### Searching among crystals that contain tin for a given effective electron mass

With r2SCAN in the unnamed code, the effective electron mass of 15 crystals that contain tin is calculated in turn to find one within 0.02 mₑ of 0.32 mₑ. Earlier calculations supply the following values of minimum direct gap:

<table>
<tr><th>candidate</th><th>minimum direct gap (eV)</th></tr>
<tr><td>CdSnO3 (R32)</td><td>1.3</td></tr>
<tr><td>SnO2 (I4_1/amd)</td><td>2.7</td></tr>
<tr><td>Si2Ge3SnN8 (Pm)</td><td>2.8</td></tr>
<tr><td>SrSn2PbO6 (P4/mmm)</td><td>3.1</td></tr>
<tr><td>Sr2ZrSnO6 (P4/mbm)</td><td>3.7</td></tr>
<tr><td>Si4SnC5 (R3m)</td><td>3.0</td></tr>
<tr><td>In4SiSnO10 (Amm2)</td><td>2.2</td></tr>
<tr><td>HfSnS4 (Cm)</td><td>1.0</td></tr>
<tr><td>Hf3SnO8 (Immm)</td><td>3.4</td></tr>
<tr><td>MgSn3O4 (Cm)</td><td>1.4</td></tr>
<tr><td>Zn2GeSnAs4 (I-4)</td><td>0.5</td></tr>
<tr><td>SrCaSn2O6 (Fm-3m)</td><td>2.4</td></tr>
<tr><td>Ca3SnSe4 (Pmmm)</td><td>1.6</td></tr>
<tr><td>Li2WSnO6 (P4/m)</td><td>3.2</td></tr>
<tr><td>Cs2RbSn3I9 (P-3m1)</td><td>0.4</td></tr>
</table>

The choice is guided by earlier results for crystals that contain tin: where the minimum direct gap is larger, the effective electron mass is mostly larger as well.

For Si4SnC5, the first candidate, the effective electron mass is 0.39 mₑ. This is more than the target, which points toward a smaller minimum direct gap. SrCaSn2O6, with 2.4 eV, gives 0.23 mₑ. The last two results, joined by a straight line, suggest a minimum direct gap of about 2.7 eV. Among the rest, SnO2 (2.7 eV) is nearest. It gives 0.25 mₑ. The value is too low, so Si2Ge3SnN8 is tried next for its larger minimum direct gap of 2.8 eV. It gives 0.31 mₑ. The search therefore ends here with the crystal sought.